We want the strain along [010] under uniaxial stress at which GeSnO4 (Cmmm) has a band gap of 1.83 eV, to within 0.01 eV, and we find it with r2SCAN calculations in VASP 6.6.1. The possible settings are -1.2, 0, +1.2 and +2.4 %. Runs at other values are not an option.

The search opens at 0 %, with a result of 1.77 eV. Since the result falls short and one run says nothing about the direction, we try +2.4 %, which gives 1.64 eV. Drawing a straight line through the last two results puts the target near -1.1 %. We take -1.2 %, the closest setting on offer, and get 1.83 eV. With this result inside the tolerance, the search is complete after three runs.